This section records a search among 16 crystals that contain manganese for one with a volume per atom of 10.9 Å³, with a tolerance of 0.3 Å³. Candidates are calculated one after another with PET-OMat-S using UPET 0.3.1. Known values of mean atomic mass for the candidates are as follows.

| candidate | structure | mean atomic mass (u) |
|---|---|---|
| Mn2Ni | I4/mmm | 56 |
| Mn4BC | P4/mcc | 40 |
| Mn3Au3O8 | R32 | 63 |
| MnCoPd2 | Pmmm | 82 |
| MnFeCoNi5 | P4/mmm | 58 |
| MnHgTe2 | R3m | 128 |
| Ti3Mn3InAs | Amm2 | 62 |
| V2MnFe | P4/mmm | 53 |
| MnCo2Ni4Pt | Pmm2 | 75 |
| MgTi2MnO6 | R3 | 27 |
| MnCoO3 | R-3 | 32 |
| Mn2ZnAg | P4/mmm | 71 |
| Mn2HgSn | Pmmm | 107 |
| TaMnSi4 | C2/m | 58 |
| MnAl | CsCl type | 41 |
| MnCu2Sb | Heusler | 76 |

In earlier results for crystals that contain manganese, a larger volume per atom was mostly found where the mean atomic mass was higher. This relation, limited to crystals that contain manganese, is used to select candidates.

Beginning with Mn2Ni, the result is 11.3 Å³. Since the result exceeds the target, V2MnFe is chosen next for its lower mean atomic mass of 53 u. Its value is 11.8 Å³. With V2MnFe the result moves the wrong way, so the mean atomic mass is only a rough guide. The search continues from here. Since the result exceeds the target, MnAl is chosen next for its lower mean atomic mass of 41 u. Its value is 12.7 Å³. The result for MnAl moved away from the target, against the rule of thumb, so mean atomic mass is not all that counts. The search continues. Since the result exceeds the target, MgTi2MnO6 is chosen next for its lower mean atomic mass of 27 u. Its value is 10.9 Å³. The search therefore ends here, after four runs, with this crystal as the answer.